Here is how I searched 12 crystals that contain bismuth for a volume per atom of 25.782 Å³, to within 1.000 Å³. Each candidate was calculated separately with PBEsol in VASP 6.6.1. For guidance I used the known mean atomic mass of each candidate, given in this table.

| candidate | structure | mean atomic mass (u) |
|---|---|---|
| Al3GaBi4 | P-43m | 123 |
| Ga3Bi2Sb | P3m1 | 125 |
| Sc2TiBiO6 | R3 | 44 |
| In2BiSb | P-4m2 | 140 |
| AlBiO3 | Imma | 57 |
| GeSnBi2Te5 | P1 | 139 |
| KBiTe2 | R-3m | 126 |
| AgBiTeO | P4/nmm | 115 |
| SnPbBi2O6 | R32 | 84 |
| BiSb3 | R3m | 144 |
| GeBi2Te2Se2 | Imm2 | 129 |
| LiIn2Bi | Heusler | 111 |

The choice was guided by earlier results on crystals that contain bismuth: those with a higher mean atomic mass mostly also have a larger volume per atom.

First up was GeSnBi2Te5, at 32.331 Å³. That was too high. I tried LiIn2Bi next, with a mean atomic mass of 111 u, which is lower, and found 26.130 Å³. So this is the crystal I was looking for, and I stopped after two runs.